This section determines the strain along [110] under uniaxial stress at which Co3Ni3PtW (P-4m2) attains a transverse strain of 0.51 %, with a tolerance of 0.05 %. All runs use r2SCAN in VASP. The available runs are limited to -2, -1, +1 and +2 %.

The search starts at −1 %, where the value is 0.26 %.

At this stage the value is too low. Because a crystal that is stretched in one direction usually shrinks across it, the search moves to −2 %. The result is 0.50 %. This lies within the tolerance. The search ends here.